At what biaxial strain in the (001) plane does the band gap of CaLi2GeO4 (I-42m) reach 3.789 eV, within 0.020 eV? Calculations with PBE in CP2K were used to find out. Calculations are available only at the following settings: 0, +1.5, +3 and +4.5 %.

Starting from 0 %, the first result is 4.025 eV. The first run sat at one end of the available settings and its value came out too high. That leaves only the settings on one side, so the next run uses +3 %, which gives 3.788 eV. The search is finished: the result lies within the tolerance, reached in two runs.